Calculations with MACE-MPA-0 in MACE 0.3.16 were used to establish the pressure at which NbCoCu (Imma) attained a volume per atom of 12.5 Å³, with a tolerance of 0.1 Å³. The grid of settings comprised 0, 3, 6 and 12 GPa only.

At 0 GPa, the initial calculation yielded 13.1 Å³.

The result was too high. It is known that pressure lowers the volume per atom. The search therefore moved to 3 GPa, and this run gave 12.9 Å³.

The change was in the right direction but insufficient. Continuing to 6 GPa gave 12.8 Å³.

The straight line through the previous two runs crossed the target at about 15.0 GPa. At 12 GPa, the setting nearest to this, the value was 12.5 Å³.

With this result inside the tolerance, the search ended.

For reference, the runs were collected in the table below, arranged in the sequence in which they were made.

| pressure (GPa) | volume per atom (Å³) |
|---|---|
| 0 | 13.1 |
| 3 | 12.9 |
| 6 | 12.8 |
| 12 | 12.5 |